Searching crystals that contain tin for a crystal with a wanted effective electron mass

Among 14 crystals that contain tin, we look for an effective electron mass of 0.22 mₑ, allowing 0.02 mₑ. Candidates are calculated one after another with PBEsol in ABINIT 10.8.3.

The table below lists the minimum direct gap for every candidate, taken from earlier calculations.

| candidate | structure | minimum direct gap (eV) |
|---|---|---|
| SnC3O8 | C2 | 2.9 |
| Si5Sn3 | P-43m | 0.5 |
| Hf2SnO6 | P-3m1 | 3.1 |
| CsLiSnN2 | P-4m2 | 0.8 |
| BaZr2SnO6 | Amm2 | 3.4 |
| CaSnB2O6 | R-3 | 4.2 |
| Al2Ga2SnO8 | C2/m | 2.8 |
| SiSnS4 | I-4 | 2.2 |
| MgZnSnO4 | Imma | 1.5 |
| Si2SnO6 | C2 | 3.5 |
| Ca2TiSnO6 | I4/m | 3.2 |
| Na2SnO3 | Cmcm | 2.1 |
| LiSn2BiO6 | R3 | 2.7 |
| SnSiO4 | I-4 | 3.5 |

Among crystals that contain tin, a larger minimum direct gap has mostly gone with a larger effective electron mass in earlier results. We use this to pick candidates.

Our first calculation, for Si5Sn3, yields 0.17 mₑ. The result is below the target. Next is CsLiSnN2, with a larger minimum direct gap of 0.8 eV, giving 0.21 mₑ. This crystal is the one we were looking for, and the search ends here after two runs.